The aim here is to find the thickness of a film with (110) faces at which the surface energy of GaP (zinc blende) equals 0.734 J/m² to within 0.005 J/m². The calculations use PBE as implemented in CP2K 2026.2. Calculations are available only at 3.9, 7.8, 11.7 and 15.6 Å.

The first run, at 11.7 Å, gives 0.747 J/m². The result lies above the target. To find out which way to move, a second run is made at 15.6 Å, giving 0.750 J/m². This moved away from the target. The search therefore turns to the other side, at 7.8 Å, which gives 0.734 J/m². This meets the target 0.734 J/m² within the tolerance, and no further run is needed.